We calculate the density of 12 crystals of space group P1 one after the other with AM05 in SIESTA 5.4.2, until a value lies within 0.10 g/cm³ of 4.77 g/cm³. The following table gives the known mean atomic mass of every candidate.

\begin{tabular}{lr}
\hline
candidate & mean atomic mass (u) \\
\hline
AlGa2SbAs2 & 73.0 \\
In4As2PN & 81.8 \\
Si10Ge5Sn & 47.7 \\
K8TiPbO8 & 38.7 \\
La2B4BrClO8 & 35.3 \\
Zr3HfSe8 & 90.3 \\
Zr3HfO8 & 48.3 \\
Cu4SiGeS6 & 45.6 \\
Zr3HfS8 & 59.1 \\
Al5GaSb2As4 & 62.3 \\
SiO2 & 20.0 \\
Sr4Hf4Pb4BiAs & 155.5 \\
\hline
\end{tabular}

For crystals of space group P1, earlier results indicate that the density is mostly higher where the mean atomic mass is higher. The choice of candidates follows this trend.

The search begins with SiO2, which gives 1.96 g/cm³.

That is too low, so a crystal with a higher mean atomic mass comes next: AlGa2SbAs2, with a mean atomic mass of 73.0 u. It gives 4.83 g/cm³.

This crystal fits the requirement within the tolerance, which completes the search after two runs.